This page records a search among 14 crystals of three elements for a mean nearest-neighbour distance of 2.44 Å (tolerance 0.02 Å). Each candidate was calculated individually with vdW-DF-cx as implemented in VASP. The mean atomic mass is available for all candidates and is tabulated here.

```
candidate  structure  mean atomic mass (u)
Hf2TiN3        P-3m1                 74.48
TaCo6W        P4/mmm                 89.80
Al2NiRu       I4/mmm                 53.43
InBN2           P3m1                 38.41
Ti2SiGe         Pmmm                 49.11
In5Sb2As3         C2                104.24
Bi2Te2Se        R-3m                150.43
ZnPbS2          P3m1                 84.17
Hf2TiC3        P-3m1                 73.48
NiPdGe2       Pmn2_1                 77.59
Sn2PbP2        P-4m2                101.31
Na4SeS5           Cm                 33.12
InSbSe3          R3m                 94.70
AlGaRu2       P4/mmm                 74.71
```

Earlier results for crystals of three elements show that those with a higher mean atomic mass mostly have a larger mean nearest-neighbour distance. This tendency guides the choice of the next candidate.

The value obtained for Bi2Te2Se, the starting candidate, is 3.06 Å. As the result exceeds the target, the search moves to a lower mean atomic mass. The next candidate, TaCo6W (89.80 u), yields 2.50 Å. Linear estimate from the last two results: a mean atomic mass of about 83.30 u. The closest remaining candidate is ZnPbS2, at 84.17 u. It gives 2.45 Å. This crystal meets the target within the tolerance and is the one sought.